The goal is a density of 1.02 g/cm³, within 0.20 g/cm³, among 13 crystals of space group P6/mmm. We calculate candidates one by one with PBE in VASP.

The following table gives the mean atomic mass, known in advance, for each candidate.

\begin{tabular}{lr}
\hline
candidate & mean atomic mass (u) \\
\hline
In2SiH2 & 51.9 \\
Ge2As & 73.4 \\
InSb2 & 119.4 \\
Li5Sc & 13.3 \\
Ti3Pb2O2 & 84.3 \\
NdPb2As3 & 130.6 \\
EuMoN2 & 69.0 \\
TiHg3Sb2 & 148.9 \\
AlSi5 & 27.9 \\
Dy2Ti & 124.3 \\
Ga2SbP3 & 59.0 \\
Li2Sm & 54.7 \\
RbHoBr4 & 95.0 \\
\hline
\end{tabular}

The choice of candidates follows earlier results for crystals of space group P6/mmm, in which those with a higher mean atomic mass mostly show a higher density. The first candidate is Ga2SbP3, and its density comes out as 4.94 g/cm³. The result is too high. Next comes Li5Sc, whose mean atomic mass is lower at 13.3 u, and it yields 1.11 g/cm³. That makes this crystal the one we want, and we stop here.